### Finding a target maximum gap near the Fermi level among point defects in crystals that contain chlorine

Which of 10 point defects in crystals that contain chlorine has a maximum gap near the Fermi level of 1.6 eV, within 0.1 eV? The maximum gap near the Fermi level is calculated with PBEsol in GPAW, one candidate at a time. The distance to the site's neighbours of each candidate is known from earlier calculations. The values are listed below.

```
candidate  crystal structure                                             defect  mean distance to neighbours (Å)
ZrHfN2Cl2                  –                  In-doped, sheet, cell of 24 atoms                            2.308
CsICl2                  R-3m                         Te-doped, cell of 32 atoms                            2.557
Ca2AsCl                 P3m1                          S-doped, cell of 36 atoms                            2.744
CsCl               rock salt                          S-doped, cell of 32 atoms                            3.474
MgCdCl4                  I-4                         In-doped, cell of 30 atoms                            2.614
RbCl                    Cmmm  6.25% Ba, −1.2% biaxial strain in the (110) plane                            3.246
Cu4I3Cl                P-42m     8.33% S, −1% biaxial strain in the (001) plane                            2.180
CsLi2Cl3                Cmcm                         Cd-doped, cell of 24 atoms                            2.734
CsRbCl2               P4/mmm                          I-doped, cell of 32 atoms                            3.550
InCl3                      –                   Y-doped, sheet, cell of 32 atoms                            2.624
```

Among point defects in crystals that contain chlorine, earlier results link a larger distance to the site's neighbours to a larger maximum gap near the Fermi level in most cases. This guides the search.

RbCl with 6.25% Ba is calculated first. It gives 4.9 eV. This is too high. So a crystal with a smaller distance to the site's neighbours is next: Cu4I3Cl with 8.33% S, with a distance to the site's neighbours of 2.180 Å. It gives 0.9 eV. A linear estimate from the last two results points to a distance to the site's neighbours near 2.367 Å. The closest remaining candidate is In-doped ZrHfN2Cl2 (2.308 Å). Its result is 1.6 eV. This meets the target of 1.6 eV, so the search ends here.